The target is a mean nearest-neighbour distance of 1.9367 Å for ZnO (wurtzite), within 0.0020 Å. I varied the pressure and calculated each setting with PBEsol in Quantum ESPRESSO. Any run would have to use one of 0, 2, 4, 6 and 8 GPa.

Starting at 4 GPa, I got 1.9528 Å. Right now the value is too high. Since pressure usually brings the atoms closer together, I moved to 8 GPa. The value there is 1.9379 Å. That is within the tolerance, so the search stops here.